For LaGa2BiO6 (P4/mmm), we look for the pressure that brings the volume per atom to 11.63 Å³, allowing a tolerance of 0.03 Å³. Each run is a calculation with PBE in VASP 6.6.1. It is worth stating the constraint explicitly: the only settings available for runs are 0, 2.5, 5 and 10 GPa.

We begin at 0 GPa and obtain 11.95 Å³.

The value so far is too high. Since pressure lowers the volume per atom, the next setting should lie on the side this indicates, and so we take 5 GPa, which gives 11.63 Å³. With this the target of 11.63 Å³ is reached within the tolerance, and the search ends after two runs.